### The minimum optical phonon frequency of LiCoSeO (R3m) as a function of the pressure

In this section I look for the pressure that brings the minimum optical phonon frequency of LiCoSeO (R3m) to 188 cm⁻¹, within 1 cm⁻¹, with calculations done in VASP 6.6.1 at the PBEsol level. Only the settings 0, 1.5, 3, 4.5 and 6 GPa were available for the runs.

A first run was made at 0 GPa and gave 181 cm⁻¹.

A value below the target was obtained in the first run, which used a setting at one end of the range. The search is therefore continued on the one remaining side, with 3 GPa. The result is 193 cm⁻¹.

According to a straight line through the last two points, the target lies at about 1.8 GPa. The nearest setting that can be used is 1.5 GPa, which gives 187 cm⁻¹.

This is close enough to the target of 188 cm⁻¹, so the search ended after three runs.

Every run described in this section appears in the table below, ordered from first to last.

```
pressure (GPa)  min. optical phonon at Γ (cm⁻¹)
0                                           181
3                                           193
1.5                                         187
```